We look for the share of P replaced by Sb that brings the lattice parameter c of Ga2BP3 (Cc) to 6.23 Å (tolerance 0.04 Å), calculating with PET-MAD-S 1.6 in UPET. Settings available for runs: 0, 33.3, 50, 83.3 and 100 %. Intermediate values are not covered.

Starting at 100 %, the result is 7.07 Å.

50 % is tried next and gives 6.54 Å. It was the only direction left, because the first run used an extreme setting and its value was too high.

The last two runs, joined by a straight line, point to about 21 %. The closest setting we can use is 33.3 %, giving 6.41 Å.

A straight line through the last two runs reaches the target at about 10 %. The nearest available setting is 0 %, which gives 6.21 Å.

With this result inside the tolerance, the search is complete.